Finding the biaxial strain in the (0001) plane that gives TiSi2C3 (P3m1) the wanted band gap

Using LDA in CP2K, I search for the biaxial strain in the (0001) plane at which the band gap of TiSi2C3 (P3m1) equals 1.220 eV, within 0.006 eV. I can only run the calculation at the following settings: -1.5, -0.75, 0, +0.75 and +1.5 %.

My first run is at -0.75 %. The result is 1.146 eV. The value is too low. With only one run I cannot tell in which direction to move, so I try 0 % next and obtain 1.184 eV. The linear estimate from the last two runs puts the target at about +0.71 %. The nearest setting I can use is +0.75 %, and there I get 1.218 eV. The result is close enough to the target, so I end the search after three runs.